We have 8 crystals of three elements and want one whose refractive index at 589 nm with excitons is 2.33, plus or minus 0.03. One candidate at a time, we calculate it with G0W0+BSE in VASP 6.6.1. The structures weren't relaxed again. They had been relaxed with r2SCAN before. The table gives the mean atomic mass for each candidate, which we have already.

| candidate | structure | mean atomic mass (u) |
|---|---|---|
| Be3CdSe4 | P-43m | 56.92 |
| ZrGeO4 | I4_1/amd | 37.98 |
| GaAlN2 | Pmc2_1 | 31.18 |
| LiScO2 | I4_1/amd | 20.97 |
| AlAgS2 | P6_3/mmc | 49.74 |
| Li2HfF6 | P-31m | 34.04 |
| HfZnO3 | R-3 | 58.37 |
| AlGa7N8 | P3m1 | 39.19 |

The choice is guided by earlier results for crystals of three elements, in which a higher mean atomic mass mostly came with a higher refractive index at 589 nm with excitons.

For the first run we take GaAlN2 and get 2.21. The result is below the target, so we pick a crystal with a higher mean atomic mass, namely ZrGeO4 at 37.98 u, and get 2.05. The rule of thumb doesn't hold for ZrGeO4: the result got further from the target, so other things matter besides the mean atomic mass. We're under the target, so the next candidate should have a higher mean atomic mass. AlGa7N8 has 39.19 u, and it comes out at 2.33. This result falls within the tolerance, which makes this crystal the one being looked for.